**Searching among point defects in crystals that contain arsenic for a crystal with a chosen maximum gap near the Fermi level**

The aim is to find which of 13 point defects in crystals that contain arsenic has a maximum gap near the Fermi level of 1.26 eV, within 0.05 eV, calculating one candidate at a time with r2SCAN in VASP. Earlier calculations already provide distance to the site's neighbours for all candidates, summarised in this table.

| candidate | crystal structure | defect | mean distance to neighbours (Å) |
|---|---|---|---|
| B6As | R-3m | C-doped, cell of 28 atoms | 1.79 |
| Ga3InAs4 | P3m1 | P-doped, cell of 48 atoms | 2.41 |
| MgSiAs2 | I-42d | P-doped, cell of 32 atoms | 2.42 |
| Al2Ga2Sb3As | Pm | 12.5% Pb | 2.90 |
| InAs | I-4m2 | 25% Cd, −1.5% biaxial strain in the (001) plane | 2.63 |
| In5As2P3 | Imm2 | Pb-doped, cell of 30 atoms | 2.75 |
| SrCd2As2 | P-3m1 | Cu-doped, cell of 30 atoms | 2.70 |
| AlGaInAs3 | Imm2 | 6.67% Se | 2.65 |
| MgGa2SnAs4 | I-42m | Hg-doped, cell of 40 atoms | 2.64 |
| GaB2As3 | Imm2 | 10% C | 2.11 |
| Al5GaAs6 | Pmm2 | C-doped, cell of 24 atoms | 2.01 |
| Al3GaAs2P2 | Pm | Si-doped, cell of 32 atoms | 2.34 |
| AlGaSbAs | Pmm2 | Cd-doped, cell of 32 atoms | 2.69 |

Guiding the choice is a rule from earlier results for point defects in crystals that contain arsenic: as distance to the site's neighbours rises, maximum gap near the Fermi level mostly falls.

1. Starting with GaB2As3 with 10% C, the calculation gives 0.46 eV.
2. Since the result is too low, C-doped B6As is chosen next for its smaller distance to the site's neighbours of 1.79 Å, and it gives 2.68 eV.
3. From the last two results, a straight line points to a distance to the site's neighbours of about 1.99 Å. Closest to that is C-doped Al5GaAs6, with 2.01 Å, which gives 1.47 eV.

After three runs, the search has not found the wanted crystal. The results so far, together with the rule that guided the search, place its distance to the site's neighbours between 2.01 Å and 2.11 Å, yet none of the untried candidates falls in that range. The closest result came from C-doped Al5GaAs6, with 1.47 eV.